At what biaxial strain in the (0001) plane does TiTaAlC (P-3m1) reach a volume per atom of 13.7 Å³, within 0.1 Å³? I addressed this with a series of PBEsol calculations in VASP. Calculations can be carried out only at the following settings: -3, -1.5, 0, +1.5 and +3 %.

I started the search at +3 %, which gave 14.5 Å³. It is known that stretching a crystal usually gives it more volume. As my value so far was too high, I moved to +1.5 %, where the calculation gave 14.2 Å³.

From a linear estimate through the last two points, the target should lie at roughly -1.0 %. I chose -1.5 % as the nearest available setting, which gave 13.6 Å³. With this value inside the tolerance, I stopped the search after three runs in total.